Suppose we want the volume per atom of TiNbSi4 (F222) to be 13.98 Å³, within 0.03 Å³. At which biaxial strain in the (001) plane does this happen? We find out through calculations with PET-OMat-S, run in UPET. Only -2.25, -1.5, -0.75 and 0 % are available as settings for the runs, and any answer must be chosen from among them.

The first run is made at 0 % and gives a value of 14.50 Å³. With a value that is too high, we can use what physics tells us to pick the next setting. In this case stretching a crystal usually gives it more volume, which points toward -1.5 %, and that setting gives 14.15 Å³. A straight line through the last two runs reaches the target at about -2.23 %. The nearest setting available is -2.25 %, and it gives 13.98 Å³. That result is close enough to the target, 13.98 Å³, and the search ends after three runs.